At which biaxial strain in the (11-20) plane does the density of ZnSnO3 (R3c) reach 6.863 g/cm³, within 0.010 g/cm³? This was determined with r2SCAN calculations in the unnamed code. Runs are restricted to 0, +1, +2 and +3 %.

A value of 6.632 g/cm³ is obtained in the first run, at +3 %.
Given that stretching a crystal usually lowers its density, and that the value so far is too low, the next setting is +2 %. It gives 6.705 g/cm³.
The linear estimate based on the last two runs is about -0.2 %. Running at the nearest available setting, 0 %, yields 6.857 g/cm³.
The result meets the target of 6.863 g/cm³ within the tolerance, which ends the search.